Which of 8 crystals of space group R-3m that contain carbon has a Fermi velocity of 4.866 ×10⁵ m/s, within 0.100 ×10⁵ m/s? The Fermi velocity is calculated for one candidate at a time with PBE in SIESTA.

For each candidate, the mean nearest-neighbour distance has already been calculated. These values are as follows.

```
candidate  mean nearest-neighbour distance (Å)
ZrAlC2                                  2.2515
ZrWC2                                   2.2386
Zr2CO                                   2.3094
TaVC2                                   2.1582
Zr2CN                                   2.3261
HfNbC2                                  2.2718
ZrMoC2                                  2.2405
ZrTaC2                                  2.2728
```

Among crystals of space group R-3m that contain carbon, a larger mean nearest-neighbour distance has in earlier results mostly gone together with a higher Fermi velocity. The search makes use of this tendency. HfNbC2 is calculated first. Its Fermi velocity is 6.256 ×10⁵ m/s. The last value being too high, ZrMoC2 follows, with a smaller mean nearest-neighbour distance of 2.2405 Å. It returns 4.869 ×10⁵ m/s. This is the crystal that was sought, and the search ends here.